## The pressure required for a given maximum zone-centre phonon frequency without LO shift of GeSn2C (P-4m2)

The maximum zone-centre phonon frequency without LO shift of GeSn2C (P-4m2) depends on the pressure. The setting at which it reaches 502.26 cm⁻¹, within 2.00 cm⁻¹, is located here by calculations with PBEsol in GPAW. It should be understood that results can be obtained solely at 0, 2, 4 and 6 GPa.

The search begins at 2 GPa, where the value obtained is 488.80 cm⁻¹. Being too low, this value calls for a second run, since the direction of change cannot be inferred from one result. At 0 GPa the value is 475.18 cm⁻¹.

According to a straight line through the last two points, the target lies at about 4.0 GPa. Of the available settings, 4 GPa is nearest. It yields 501.00 cm⁻¹. The result is thus close enough to the target, and the search is complete after three runs.